I am searching for the biaxial strain in the (001) plane that brings the density of Nb3WO8 (P2/m) to 7.20 g/cm³, within 0.01 g/cm³. Each run is a PET-MAD-S 1.6 calculation in UPET 0.3.1. My runs have to be done at one of -2, -1, 0, +1 and +2 %.

At 0 % the result is 7.06 g/cm³. Result is too low. From physics, stretching a crystal usually lowers its density. Next I ran -1 %, and it gave 7.12 g/cm³. By a straight line through the last two results, the target lies at about -2.3 %. I ran the nearest setting, -2 %, and got 7.20 g/cm³. This is within tolerance, so the search ends after three runs.

Below is each run I described above, listed in the order of running.

```
strain (%)  density (g/cm³)
0                      7.06
-1                     7.12
-2                     7.20
```